At what biaxial strain in the (0001) plane does the effective hole mass of BaSr2P2O8 (R-3m) reach 2.36 mₑ, to within 0.01 mₑ? Calculations with RPBE in SIESTA answer the question. The crystal structures had already been relaxed with PBE before these calculations were made. Only certain settings are open to the calculations here, namely 0, +1.5, +3 and +4.5 %.

The opening run is made at 0 % and returns 2.16 mₑ. The search began at an extreme setting, and the result came out too low. That leaves settings on one side only. Trying +3 % next gives 2.31 mₑ.

A linear estimate from the last two runs points to roughly +4.0 %, so the next run is at +4.5 %, the nearest available, giving 2.36 mₑ. This falls within the tolerance of the target, and the search ends after three runs.